# Searching among crystals of space group Pm-3m for a chosen bulk modulus

We search 10 crystals of space group Pm-3m for one with a bulk modulus of 41.5 GPa, give or take 7.0 GPa, running PET-OMat-S in UPET for one candidate at a time.

The table lists the mean nearest-neighbour distance of every candidate, taken from earlier calculations.

| candidate | mean nearest-neighbour distance (Å) |
|---|---|
| YSc3N | 2.5186 |
| Ni3NCl3 | 2.2952 |
| La3InN | 2.7837 |
| Li8Te3S | 2.6423 |
| Sc3PbB | 2.5358 |
| La3InB | 2.8864 |
| ScAl3N4 | 2.1098 |
| Sr4TeSe3 | 3.2107 |
| GaFe3N | 2.0124 |
| Zr3NbC4 | 2.3261 |

Within crystals of space group Pm-3m, earlier results show that a larger mean nearest-neighbour distance mostly means a lower bulk modulus. The search relies on this rule for these crystals only.

1. First candidate: GaFe3N. Its bulk modulus comes out at 142.4 GPa.
2. The result lies above the target. Next is YSc3N, whose mean nearest-neighbour distance is larger (2.5186 Å), and it yields 70.3 GPa.
3. We fit a straight line to the last two results and find a mean nearest-neighbour distance of about 2.7208 Å. Among the rest, La3InN (2.7837 Å) is nearest. It gives 64.0 GPa.
4. We need a lower value and turn to La3InB, with a larger mean nearest-neighbour distance of 2.8864 Å. It returns 42.9 GPa.

This crystal is the one the search looks for, so it stops here.